**Finding the strain along [100] under uniaxial stress that gives FeNi6Pt (P4/mmm) the wanted mean nearest-neighbour distance**

In this exercise, the strain along [100] under uniaxial stress is varied until the mean nearest-neighbour distance of FeNi6Pt (P4/mmm) lies within 0.0010 Å of 2.4619 Å. The mean nearest-neighbour distance is calculated with EAM in LAMMPS. Keep in mind that calculations are possible at 0, +1, +2 and +3 % only.

A first calculation at 0 % yields 2.4892 Å.

Since the starting setting was an extreme one and its result came out too high, the search can only move in one direction. Trying +1 % gives 2.4808 Å.

Next, a linear estimate from the last two runs gives about +3.2 %, so the run is made at +3 %. It gives 2.4622 Å.

Since this is within the tolerance, no further runs are needed. In total the search took three runs.